### Dependence of the volume per atom of Si2GeC (P3m1) on the pressure

This section describes how I searched for the pressure at which the volume per atom of Si2GeC (P3m1) equals 13.37 Å³ within 0.10 Å³, with calculations at the PBEsol level in VASP 6.6.1. Only 0, 4, 8 and 16 GPa can be used as settings.

At 0 GPa, the first calculation yields 14.78 Å³. I found the value to be too high. As pressure lowers the volume per atom, the next setting to try was 4 GPa, and it gave 13.80 Å³.

Since the last step did not go far enough, I moved on to 8 GPa and obtained 13.38 Å³. This is within the tolerance of the target, so I stopped the search here.

The table below lists all runs described above, in the order in which I carried them out.

```json
[
  {"pressure (GPa)": 0, "volume per atom (Å³)": 14.78},
  {"pressure (GPa)": 4, "volume per atom (Å³)": 13.80},
  {"pressure (GPa)": 8, "volume per atom (Å³)": 13.38}
]
```